# Screening crystals of space group I4/mmm for a given maximum zone-centre phonon frequency without LO shift

Which of these 11 crystals of space group I4/mmm comes to a maximum zone-centre phonon frequency without LO shift of 212 cm⁻¹, within 20 cm⁻¹? Each is calculated in turn with PET-OMat-S using UPET 0.3.1.

Earlier calculations give the bulk modulus of each candidate:

| candidate | bulk modulus (GPa) |
|---|---|
| MnPd4 | 87 |
| Hf4CN3 | 250 |
| Cr4N3 | 158 |
| BaCrSb2 | 35 |
| TiMn2Ga5 | 107 |
| ZrV2Co2 | 155 |
| Zr4CN3 | 235 |
| NiAgSn | 104 |
| Ta2NbMo2C5 | 306 |
| Zr2Nb3N5 | 265 |
| YSc2GaN4 | 176 |

For crystals of space group I4/mmm, previous calculations show a trend: the bulk modulus and the maximum zone-centre phonon frequency without LO shift mostly rise together. A higher bulk modulus therefore suggests a higher maximum zone-centre phonon frequency without LO shift.

We begin with TiMn2Ga5. Its maximum zone-centre phonon frequency without LO shift comes out as 252 cm⁻¹.

This is too high, so a crystal with a lower bulk modulus is next: MnPd4, with 87 GPa. It gives 243 cm⁻¹.

Too high. The next candidate should have a lower bulk modulus, so we take BaCrSb2 (35 GPa). Its result is 201 cm⁻¹.

That settles the search: this crystal is the one wanted.